I search 8 crystals of space group C2/m for a Fermi velocity of 8.0 ×10⁵ m/s, allowing 0.2 ×10⁵ m/s. One candidate at a time, I compute the Fermi velocity with PBE in VASP.

For each candidate I already know the volume per atom from earlier calculations:

```
candidate  volume per atom (Å³)
Fe2NiPt                    12.8
GaAuSe2                    20.8
Ga2InAg                    20.6
NiPd                       13.2
GaAuS2                     18.4
GaAuTe2                    25.0
InAuS2                     21.0
CoPt                       13.5
```

Earlier results for crystals of space group C2/m show that those with a larger volume per atom mostly have a higher Fermi velocity. I use this to choose the next candidate. My first choice is InAuS2, which gives 5.1 ×10⁵ m/s. The value is too low, so the next candidate is GaAuTe2, with a larger volume per atom of 25.0 Å³. It yields 8.1 ×10⁵ m/s. The result is within the tolerance, so this is the crystal I wanted.